## A wanted defect formation energy among germanium vacancies: work so far

The question is which of 10 germanium vacancies has a defect formation energy of 11.99 eV, within 0.40 eV. I answer it by calculating the candidates one after another with LDA in VASP.

For each candidate, the outward shift of the neighbours from earlier calculations is listed below.

| candidate | crystal structure | defect | mean outward shift of neighbours (Å) |
|---|---|---|---|
| Si7Ge6C | Cm | Ge vacancy (site 2 of 6), cell of 27 atoms | -0.57 |
| Si2GeN4 | Pm | Ge vacancy (site 2 of 2), cell of 27 atoms | -0.02 |
| Ge3N4 | I-43d | Ge vacancy, cell of 27 atoms | 0.00 |
| Co4Si3Ge | R3 | Ge vacancy, cell of 31 atoms | -0.05 |
| GeSnO4 | Cmmm | Ge vacancy, cell of 23 atoms | 0.13 |
| GePbO4 | Pmn2_1 | Ge vacancy, cell of 23 atoms | 0.11 |
| Ge2Sn | P3m1 | Ge vacancy (next to 4 Ge), cell of 23 atoms | -0.57 |
| Zn2GeSnO6 | R3 | Ge vacancy, cell of 39 atoms | 0.22 |
| Pt6SiGe2 | P-62m | Ge vacancy, cell of 26 atoms | -0.08 |
| Ge7C | P-43m | Ge vacancy (next to 4 Ge), cell of 31 atoms | -0.41 |

Among germanium vacancies, earlier results show that a larger outward shift of the neighbours mostly goes with a higher defect formation energy. I let this guide which candidate to try.

First I calculated the Ge vacancy in Ge2Sn, and the defect formation energy is 1.59 eV. Since the result is too low, I moved to the Ge vacancy in GePbO4, whose outward shift of the neighbours is larger at 0.11 Å. The result is 11.82 eV. With this result, I have found the crystal I was looking for, after two runs.